Problem: 10 crystals of space group P2_1/m are candidates for a minimum direct gap of 1.641 eV, within 0.040 eV. We calculate them one by one with r2SCAN+rVV10 in VASP. Start from volume per atom, known for each candidate from earlier calculations.

```
candidate	volume per atom (Å³)
HfSeS	23.90
Si5Sn	22.14
CuBiO2	15.69
HfS3	20.33
HfS2	19.71
WMoTe3Se	24.66
GeSnSeS	24.28
PbTeO3	17.03
Sn2TeSe	29.83
Ge4TeSe3	24.85
```

Use the trend found earlier for crystals of space group P2_1/m: a larger volume per atom mostly means a smaller minimum direct gap.

1. We start with HfS3: 1.498 eV.
2. Since the value is too low, PbTeO3 follows, its volume per atom being smaller at 17.03 Å³. It yields 2.609 eV.
3. By a straight line through the last two points, the target needs a volume per atom near 19.91 Å³. HfS2, with 19.71 Å³, is closest among the rest and yields 1.659 eV.

This is the one looked for. It agrees with 1.641 eV within the tolerance.